# The maximum zone-centre phonon frequency without LO shift of crystals that contain indium and the search for a match

The task is to find which of 12 crystals that contain indium has a maximum zone-centre phonon frequency without LO shift of 180.67 cm⁻¹, give or take 20.00 cm⁻¹. Each candidate is calculated in turn with MACE-MPA-0, using MACE 0.3.16.

Earlier calculations already provide the bulk modulus of each candidate, as listed below.

| candidate | structure | bulk modulus (GPa) |
|---|---|---|
| Nb6InPb | Pm-3 | 124.4 |
| InFe5 | Cmmm | 150.9 |
| InCo4AuSe8 | F-43m | 79.8 |
| In6AsP5 | P3m1 | 66.0 |
| Y2In3N5 | R-3m | 141.2 |
| In3SbN2 | I-4m2 | 67.3 |
| TaInB4 | Pmmm | 204.3 |
| ScInO3 | R3 | 129.5 |
| Mg2In2HgBi | Pm | 34.4 |
| Al3Ga2InP6 | Pm | 86.2 |
| In4CdAs4Se | R3m | 49.9 |
| InAsO4 | Cmmm | 169.2 |

In earlier results for crystals that contain indium, the bulk modulus and the maximum zone-centre phonon frequency without LO shift have mostly risen together, so that a higher bulk modulus meant a higher maximum zone-centre phonon frequency without LO shift. The search follows this trend. We start with In6AsP5. Its maximum zone-centre phonon frequency without LO shift is 325.43 cm⁻¹. To bring the value down toward the target, we take Mg2In2HgBi, with a lower bulk modulus of 34.4 GPa. Its result is 176.10 cm⁻¹. The value now falls within the accepted range around the target, so this is the crystal the search was after.